The question addressed here was at which pressure the volume per atom of Te3SeO12 (P4/m) would equal 12.638 Å³ to within 0.040 Å³. It was answered with MACE-MPA-0 calculations in MACE. The grid of settings comprised 0, 2.5, 5 and 10 GPa only.

The first run, at 5 GPa, gave 12.455 Å³.

The result was too low. It is known that pressure lowers the volume per atom. The search therefore moved to 0 GPa, and this run gave 12.881 Å³.

According to a linear estimate based on the last two runs, the target lay at about 2.9 GPa. The next run was therefore made at 2.5 GPa, giving 12.656 Å³.

The value was within the tolerance, and the search was complete after three runs.